This search looked for a crystal among 12 crystals of space group P2/m whose formation energy came to -0.449 eV/atom within 0.090 eV/atom, calculating each candidate in turn with PBEsol in CP2K.

Earlier calculations had already given the mean nearest-neighbour distance of every candidate. These values were as follows.

```
candidate,mean nearest-neighbour distance (Å)
HfTiNb2N4,2.164
PdPtTe2S2,2.487
Hf2GeSnO8,2.007
NbVMo2S8,2.370
Sc2AlGaN4,2.132
Ru5Si3Ge2,2.535
LaSc2AlN4,2.203
NiIrRu2Si8,2.382
ZrHf2TiN4,2.212
Hf2SiGeO8,1.902
CuAu3Sn4,2.751
ZrHf2WN4,2.208
```

Since earlier results for crystals of space group P2/m had mostly paired a larger mean nearest-neighbour distance with a higher formation energy, this relation was used to pick the next candidate.

The first candidate, HfTiNb2N4, gave a formation energy of -1.649 eV/atom.

The result fell short of the target, and PdPtTe2S2, whose mean nearest-neighbour distance was 2.487 Å, was chosen for its larger mean nearest-neighbour distance. It gave -0.343 eV/atom.

The result exceeded the target, and NbVMo2S8, whose mean nearest-neighbour distance was 2.370 Å, was chosen for its smaller mean nearest-neighbour distance. It gave -0.798 eV/atom.

The value lay below the target. NiIrRu2Si8, with a larger mean nearest-neighbour distance of 2.382 Å, was calculated next and gave -0.374 eV/atom.

This crystal met the tolerance, and the search stopped after four runs.